The aim was a band gap of 0.76 eV for Ge4TeSeS2 (Pm), to within 0.01 eV, by adjusting the biaxial strain in the (001) plane. The calculations used rev-vdW-DF2 in VASP 6.6.1. Please keep in mind that only -1, 0, +1 and +2 % can be computed. Intermediate settings are not accessible.

At 0 %, the calculation gives 0.63 eV. The value is below the target. Since one point does not indicate the direction, I tried +2 % next, which gave 0.77 eV. With the result inside the tolerance, the search stops at this point.